The pressure required for a set minimum direct gap in ZrO2 (P2_1/c)

We seek the pressure at which ZrO2 (P2_1/c) has a minimum direct gap of 3.80 eV, to within 0.03 eV. The minimum direct gap is calculated with PBEsol using GPAW 26.7.0. Consider only 0, 4, 8, 12 and 16 GPa, since runs at any other setting are not possible here.

A first calculation at 0 GPa gives 3.63 eV. The first value is too low, and it was obtained at an end of the range. Only one direction is left. Setting 8 GPa gives 4.09 eV.

From the last two runs, a linear estimate gives 3.0 GPa. The run at the nearest setting, 4 GPa, yields 3.78 eV. This lies within the tolerance, and the search ends.